# Which of the point defects in crystals that contain sulfur has the wanted change in volume per atom

Which of 11 point defects in crystals that contain sulfur has a change in volume per atom of -2.017 %, within 0.100 %? We calculate the change in volume per atom one candidate at a time with PBE+D3(BJ) in VASP 6.6.1.

Earlier calculations provide the following values of distance to the site's neighbours for the candidates.

<table>
<tr><th>candidate</th><th>crystal structure</th><th>defect</th><th>mean distance to neighbours (Å)</th></tr>
<tr><td>ReMoSeS3</td><td>P3m1</td><td>P-doped, −3% biaxial strain in the (0001) plane, cell of 24 atoms</td><td>2.45</td></tr>
<tr><td>ZrHfS4</td><td>C2/m</td><td>Nb-doped, cell of 36 atoms</td><td>2.48</td></tr>
<tr><td>ZrSnSe3S</td><td>Cm</td><td>Hf-doped, cell of 36 atoms</td><td>2.63</td></tr>
<tr><td>Hf3Se5S</td><td>P3m1</td><td>Ti-doped, cell of 36 atoms</td><td>2.53</td></tr>
<tr><td>Hf3SeS5</td><td>P3m1</td><td>V-doped, cell of 36 atoms</td><td>2.43</td></tr>
<tr><td>Hf3Se2S4</td><td>P-3m1</td><td>6.25% As</td><td>2.66</td></tr>
<tr><td>MoSeS</td><td>Pm</td><td>Sb-doped, cell of 24 atoms</td><td>2.73</td></tr>
<tr><td>ZrTiSn2S8</td><td>P3m1</td><td>In-doped, cell of 36 atoms</td><td>2.60</td></tr>
<tr><td>TaW2MoS8</td><td>Pmm2</td><td>Bi-doped, cell of 24 atoms</td><td>2.65</td></tr>
<tr><td>SnSeS</td><td>Cm</td><td>Br-doped, cell of 24 atoms</td><td>2.89</td></tr>
<tr><td>TiSnS4</td><td>P-3m1</td><td>N-doped, −0.8% biaxial strain in the (0001) plane, cell of 24 atoms</td><td>1.94</td></tr>
</table>

For point defects in crystals that contain sulfur, those with a larger distance to the site's neighbours mostly have a larger change in volume per atom. We use this to choose the next candidate.

1. We calculate Sb-doped MoSeS first and get 0.327 %.
2. The value is above the target. We move to a smaller distance to the site's neighbours and try Nb-doped ZrHfS4 (2.48 Å), which gives -1.572 %.
3. A line through the last two points suggests a distance to the site's neighbours of roughly 2.42 Å. Among those left, V-doped Hf3SeS5 is closest at 2.43 Å and gives -1.967 %.

This is the crystal we wanted. We stop here.